## On the biaxial strain in the (0001) plane required for a target strain normal to the plane in Cd6TeSe2S3 (P3m1)

Calculations with PBE in GPAW serve to establish the biaxial strain in the (0001) plane at which Cd6TeSe2S3 (P3m1) attains a strain normal to the plane of 1.233 %, within 0.100 %. The available runs are restricted to the settings -1.5, -0.75, +0.75 and +1.5 %.

A first calculation at -0.75 % gives 0.642 %. As the current value is too low and a crystal that is stretched in a plane usually gets thinner across it, the search moves to -1.5 %. The result there is 1.265 %.

The value is within the tolerance of the target, so the search stops here, after two runs in total. Interpolation between the runs places exactly 1.233 % at about -1.461 %.